The search covers 13 films that contain barium, looking for an electron affinity of 2.104 eV within 0.070 eV, and each candidate is calculated individually with PBE in Quantum ESPRESSO.

Earlier calculations already give the band gap for every candidate, as listed here:

```
candidate         crystal structure                    film  band gap (eV)
BaSr2PbO4(11-20)                  –  8 Å, Pb at the surface            2.6
BaHfBiSb(11-20)                 R3m                   4.4 Å            0.8
BaCa2F6(010)                   Immm                  11.7 Å            5.2
BaSrH4(101)                  P4/mmm                   7.1 Å            2.0
BaMg2P2(11-20)                P-3m1                   6.6 Å            0.8
Ba2HfO4(001)                 I4/mmm                  13.5 Å            2.7
BaSr2MgO4(11-20)                  –  8 Å, Mg at the surface            1.7
BaCSNCl(010)                 P2_1/m                   7.0 Å            3.8
Ba2CaMoO6(110)                Fm-3m                   9.0 Å            1.9
BaSrZr2O6(100)                I-42m                  11.8 Å            3.5
BaS2(100)                      Cmmm                   8.6 Å            1.0
BaSrO2(11-20)                  R-3m                   9.6 Å            1.4
Ba2AgSb(110)                Heusler                  14.8 Å            0.2
```

The choice of candidates is guided by earlier results for films that contain barium, in which a larger band gap has mostly gone together with a smaller electron affinity.

For the first candidate, BaHfBiSb(11-20), the calculated electron affinity is 3.187 eV.

That is too high, so the next candidate should have a band gap that is larger: Ba2HfO4(001), with 2.7 eV. It gives 0.954 eV.

Drawing a straight line through the two most recent results suggests a band gap near 1.7 eV, so the next candidate is BaSr2MgO4(11-20), with 1.7 eV, which yields 2.138 eV.

That matches the target of 2.104 eV, and the search ends after three runs.